The share of Y replaced by Sc at which YSb (rock salt) has a volume per atom of 26.9 Å³ (tolerance 0.2 Å³) is determined from a series of PBE calculations with GPAW. Calculations are available only at 0, 33.3, 66.7 and 100 %.

Run 1: 100 %, result 25.4 Å³. The value from the first run, taken at the outermost setting, was too low. This left one side of the range open, and 33.3 % was tried next, with the result 28.3 Å³. The straight line through the previous two results meets the target at roughly 66 %, so the next run is at 66.7 %, the closest setting available. It gives 26.9 Å³. The deviation from the target 26.9 Å³ is within the tolerance, so the search stops here.